**Adjustment of biaxial strain in the (001) plane to meet a minimum optical phonon frequency specification for In2AsP (P-4m2)**

Question: at which biaxial strain in the (001) plane does the minimum optical phonon frequency of In2AsP (P-4m2) reach 58.90 cm⁻¹, within 0.40 cm⁻¹? Calculations with PBEsol in SIESTA are used to answer it. Runs are available only at -2.4, -1.2, 0, +1.2 and +2.4 %.

Starting at 0 % yields 57.18 cm⁻¹.
The result falls short of the target, and a single run cannot tell which way to move. At −2.4 %, the second run gives 52.51 cm⁻¹.
On a linear estimate the target lies at about +0.9 %. Running at the nearest available setting, +1.2 %, yields 59.11 cm⁻¹.
Since this is within tolerance, the search ends after three runs.